### Matching a required volume per atom among crystals of space group Cmcm

Among 11 crystals of space group Cmcm, which one reaches a volume per atom of 14.55 Å³ within 0.80 Å³? r2SCAN calculations in VASP 6.6.1 test one candidate at a time.

For each candidate, the mean atomic mass is already available:

| candidate | mean atomic mass (u) |
|---|---|
| CrPO4 | 24.5 |
| ZrSi2 | 49.1 |
| LaGa2Co | 84.3 |
| TiSi2 | 34.7 |
| Ca2AuN | 72.8 |
| VB | 30.9 |
| HfSi2 | 78.2 |
| InPbI3 | 140.5 |
| Na9Pb4 | 79.7 |
| Cu3Ag3Pt | 101.3 |
| CrB | 31.4 |

Earlier results for crystals of space group Cmcm show that those with a higher mean atomic mass mostly have a larger volume per atom. This guides the choice among the candidates. Starting with InPbI3, the result is 41.85 Å³. Too high, so the search moves to a lower mean atomic mass. The choice is TiSi2, with 34.7 u, which gives 14.19 Å³. This is the crystal that was looked for, and the search stops here.